For SrTiO3 (cubic perovskite), the density is to be brought to 5.196 g/cm³ within 0.006 g/cm³ by choosing the pressure. Runs use AM05 in SIESTA 5.4.2. The choice is restricted to 0, 1.5, 3 and 4.5 GPa.

First run at 0 GPa: the result is 5.117 g/cm³.

3 GPa is tried next because the value so far is too low and pressure raises the density. The result is 5.198 g/cm³.

This is close enough: 5.198 g/cm³ at 3 GPa. Two runs were needed.

Exactly 5.196 g/cm³ would lie at roughly 2.93 GPa, by interpolation between runs.